For Al2AsP (R3m), which biaxial strain in the (0001) plane gives a volume per atom of 21.15 Å³, within 0.05 Å³? I find out by running GFN1-xTB calculations in tblite. I can only run the calculations at -1, 0, +1 and +2 %, so the answer must be picked from these settings.

Starting at 0 %, I obtain 21.45 Å³. The current result is too high. I use the fact that stretching a crystal usually gives it more volume to choose the side, and run −1 %. The result is 21.14 Å³. The result lies within the tolerance, so I am done after two runs.